**Search among crystals of space group Pmm2 that contain carbon for a target density**

Target: a density of 3.2 g/cm³, within 0.2 g/cm³. Candidates: 12 crystals of space group Pmm2 that contain carbon. Method: PBEsol in VASP, one candidate per run. For each candidate, the mean atomic mass is known in advance. The table lists it.

```
candidate   mean atomic mass (u)
HfSi3Ge3C                     62
CrMoC2                        43
Si3Ge2PbC2                    58
NbMo3C2N2                     54
Si5C3                         22
TiSiSnC                       52
ZrGeSnC                       74
MgGaP2C2                      30
Ta3Nb3C2N4                    75
SiC                           20
Ge5C3                         50
Sn5C3                         79
```

For crystals of space group Pmm2 that contain carbon, earlier results link a higher mean atomic mass to a higher density in most cases. Candidates are chosen with this in mind. The first candidate is NbMo3C2N2. Its density comes out as 8.8 g/cm³. Since the value is above the target, the search moves to a lower mean atomic mass. SiC, at 20 u, yields 3.2 g/cm³. The crystal meets the criterion, so no further candidate is needed. Total: two runs.